It is to be determined which of 11 crystals that contain tantalum reaches a formation energy of −1.035 eV/atom, with a tolerance of 0.070 eV/atom. The calculations are run one candidate at a time in the unnamed plane-wave code, with r2SCAN.

From earlier calculations, the following values of mean nearest-neighbour distance are available for the candidates:

\begin{tabular}{lrr}
\hline
candidate & structure & mean nearest-neighbour distance (Å) \\
\hline
TaInS2 & P6\_3/mmc & 2.56 \\
TaWN & P3m1 & 2.15 \\
TaW2MoCN3 & P3m1 & 2.16 \\
TaPO5 & P4/nmm & 1.61 \\
ScTaN2 & P6\_3/mmc & 2.20 \\
Ta2Si3Ge & Amm2 & 2.69 \\
TaAl4W & P4/mmm & 2.70 \\
TaBiP4O10 & Pc & 1.67 \\
TaW12Mo & P-1 & 2.74 \\
TaWN2 & Imm2 & 2.20 \\
Ta3Mo & Cmcm & 2.80 \\
\hline
\end{tabular}

Earlier results for crystals that contain tantalum show that those with a larger mean nearest-neighbour distance mostly have a higher formation energy. This was used to guide the choice of candidates.

For Ta3Mo, the first candidate, a formation energy of −0.082 eV/atom is calculated. Too high a value is found, so the search moves to a smaller mean nearest-neighbour distance. For ScTaN2, with 2.20 Å, −1.875 eV/atom is obtained. The linear estimate from the last two results is a mean nearest-neighbour distance of about 2.48 Å. The remaining candidate nearest to that is TaInS2, at 2.56 Å, and it gave −1.023 eV/atom. The target of −1.035 eV/atom is met within the tolerance, so this crystal is the one that was looked for.